Finding the biaxial strain in the (001) plane that gives MgZn7O8 (C2/m) a wanted volume per atom

We want the volume per atom of MgZn7O8 (C2/m) to come to 9.596 Å³, within 0.009 Å³, by changing the biaxial strain in the (001) plane. Calculations with PET-OMAD-S in UPET show when it does. Keep in mind that runs can be done at -1, -0.5, 0, +0.5 and +1 % and nowhere in between.

The search begins at +0.5 %, which gives 9.720 Å³. The current value is too high. Since stretching a crystal usually gives it more volume, we choose -0.5 %, and the result is 9.618 Å³. That step went the right way but not far enough, so we go on to -1 %. It gives 9.571 Å³. The target 9.596 Å³ falls between the results of the neighbouring settings -1 % and -0.5 %. Both are outside the tolerance, so no setting succeeds. The nearest is -0.5 % with 9.618 Å³, and a line through both results crosses the target at roughly -0.73 %.

Here are all the runs from this text, in the order they were carried out.

| strain (%) | volume per atom (Å³) |
|---|---|
| 0.5 | 9.720 |
| -0.5 | 9.618 |
| -1 | 9.571 |